# Finding the strain along [110] under uniaxial stress that gives AlInCu2Te4 (I-4) a chosen transverse strain

For AlInCu2Te4 (I-4), which strain along [110] under uniaxial stress gives a transverse strain of −0.347 %, to within 0.070 %? Calculations with PBEsol, run in GPAW, will tell us. Calculations are possible at -2.4, -1.2, +1.2 and +2.4 %, but not at any setting in between.

A first run at −2.4 % yields 0.739 %.

The value so far is too high. Since a crystal that is stretched in one direction usually shrinks across it, the next setting should be +1.2 %, which gives −0.373 %.

That is within the tolerance, so the search finishes after two runs.

For exactly −0.347 %, interpolation between the runs gives about +1.12 %.